### Worked exercise: setting the in-plane stress of GeSnO4 (P-3m1) through the biaxial strain in the (0001) plane

We wanted to find the biaxial strain in the (0001) plane at which the in-plane stress of GeSnO4 (P-3m1) came to 6.9 GPa, within 0.7 GPa, and answered this with rVV10 calculations in VASP 6.6.1. Calculations were limited to the settings -2, -1, +1 and +2 %.

The first run, at -1 %, gave -3.7 GPa. Given a value that was too low, and given that more stretching needs more tensile stress, the search moved to +1 %. The calculation returned 3.5 GPa.

Treating the last two results as lying on a straight line gave an estimate of about +1.9 %, so the next run was made at +2 %, yielding 6.7 GPa. With the result inside the tolerance around the target of 6.9 GPa, the search finished after three runs.